Choosing the thickness of a film with (001) faces that gives Na2S (Pnma) a wanted surface energy

We look for the thickness of a film with (001) faces at which Na2S (Pnma) has a surface energy of 0.397 J/m². A deviation of up to 0.004 J/m² is accepted. The calculations use PBEsol in GPAW. Runs can be carried out at 4.2, 8.3, 12.5 and 16.6 Å and at no other settings.

We begin with a run at 16.6 Å. This gives 0.407 J/m².

With the starting setting at the edge of what is available and its result above the target, the search can only proceed in one direction. It moves to 12.5 Å, where the calculation returns 0.405 J/m².

The last step moved toward the target but fell short. So the next setting is 4.2 Å, further along. The result is 0.320 J/m².

Between 4.2 Å and 12.5 Å the value crosses the target. The next setting, 8.3 Å, lies in that range. It yields 0.394 J/m².

The result lies within the tolerance. The search took four runs in total.